**Strain along [001] under uniaxial stress as a means of fixing the minimum direct gap of PbTiO3 (P4mm)**

Target: a minimum direct gap of 4.471 eV ± 0.005 eV for PbTiO3 (P4mm). Parameter varied: strain along [001] under uniaxial stress. Method: G0W0@PBE, VASP. Geometries were taken from a prior relaxation with PBE. The protocol allows calculations at 0, +1.2, +2.4 and +3.6 % and at no intermediate or further settings.

The first run is made at +3.6 % and gives 4.437 eV. Since the result at the extreme setting was already too low, the search continues on the one remaining side with +2.4 %, which gives 4.474 eV. The value is within the tolerance, which ends the search after two runs. Interpolated between neighbouring runs, exactly 4.471 eV falls at about +2.50 %.